Which share of Al replaced by Ga puts the lattice parameter a of AlTe (single layer) at 4.039 Å, allowing 0.001 Å either way? Runs with PBEsol in GPAW provide the answer. The calculations could be run only at 0, 25, 50, 75 and 100 %.

A first run at 75 % returns 4.046 Å. The result lies above the target. A second run, at 100 %, is needed to find the direction. It yields 4.048 Å.

The value got worse, not better. We turn around and run at 50 %. It gives 4.042 Å. The last two runs define a straight line. It hits the target at roughly 25 %. At 25 %, the nearest setting, the value is 4.039 Å. The value falls within the tolerance. With four runs, the search is complete.